Our goal here: a lattice parameter c of 5.5234 Å for BAs (wurtzite), within 0.0200 Å, by choosing the right share of As replaced by P. All runs are done with optB86b-vdW in VASP 6.6.1. Runs can only be done at the following settings: 0, 25, 50, 75 and 100 %.

Starting at 50 %, we obtain 5.4518 Å. Too low so far. To see which way the value moves, we try 0 % and get 5.6037 Å. Drawing a straight line through the last two results, the target lies near 26 %. The nearest available setting, 25 %, gives 5.5287 Å. This is within the tolerance of the target, so the search stops here.